At what thickness of a film with (001) faces does ZrSi (Cmcm) reach a work function of 3.562 eV, to within 0.004 eV? Calculations with PBE in GPAW answer this. Any answer must be taken from the settings that can actually be run, which are 5.7, 9.4, 13.2 and 17 Å.

The first run, at 17 Å, gives 3.542 eV. The first setting tried sits at the edge of the range, and the result was too low. Only settings on one side are left to try. 9.4 Å comes next and yields 3.573 eV. Between 9.4 Å and 17 Å the result crosses the target, so we run at 13.2 Å, which sits between the two. This yields 3.564 eV. That is close enough to the target of 3.562 eV, and the search stops after three runs.